The pressure required for Rb2Se (antifluorite) to have a density of 3.68 g/cm³, within a tolerance of 0.03 g/cm³, is found through a series of PET-OMAD-S calculations in UPET. Calculations are available only at the settings 0, 1, 2 and 4 GPa.

Starting at 0 GPa, the calculation returns 3.30 g/cm³. Physical reasoning fixes the next step. The present value is too low, and pressure raises the density, so the search continues with 2 GPa, giving 3.66 g/cm³. This satisfies the tolerance, which concludes the search.